For CuAu (P4/mmm), the question is which strain along [001] under uniaxial stress gives a transverse strain of -0.66 %, with a tolerance of 0.10 %. The runs use EAM in LAMMPS. Calculations are available only at -3, -1.5, +1.5 and +3 %.

The first run, at -1.5 %, gives 0.72 %.
The value found up to this point is too high. A crystal that is stretched in one direction usually shrinks across it, so the search moves to +3 %, where the result is -1.37 %.
A straight line through the last two runs reaches the target at about +1.5 %. The nearest available setting is +1.5 %, which gives -0.69 %.
The target is reached within the tolerance, and the search finishes here.